**Picking a crystal by its minimum direct gap from crystals that contain boron**

Which of 9 crystals that contain boron has a minimum direct gap of 0.98 eV, within 0.04 eV? The minimum direct gap is calculated with LDA in GPAW, one candidate at a time. Before the property calculations, each structure was relaxed with rVV10.

The mean atomic mass of each candidate, known beforehand, is listed below.

| candidate | structure | mean atomic mass (u) |
|---|---|---|
| GaB3P2N2 | Pmm2 | 24.01 |
| Ga2B2AsN3 | Pmm2 | 34.75 |
| BN | P-6m2 | 12.41 |
| InB2PN2 | Cm | 32.57 |
| Al2B2AsN3 | Pmm2 | 24.07 |
| GaB2PN2 | Cm | 25.06 |
| AlB2N3 | R32 | 15.10 |
| AlB2PN2 | Cm | 17.93 |
| AlB3As2N2 | Pmm2 | 29.66 |

Guide for the choice: in earlier results for crystals that contain boron, the minimum direct gap was mostly smaller where the mean atomic mass was higher.

First run: Al2B2AsN3, giving 1.20 eV. Since that is too high, GaB2PN2, with a higher mean atomic mass of 25.06 u, is next. Result: 1.48 eV. GaB2PN2 breaks the rule of thumb: its result lies further from the target, so more than the mean atomic mass plays a part. Since that is too high, AlB3As2N2, with a higher mean atomic mass of 29.66 u, is next. Result: 0.99 eV. That is the crystal sought. Search complete after three runs.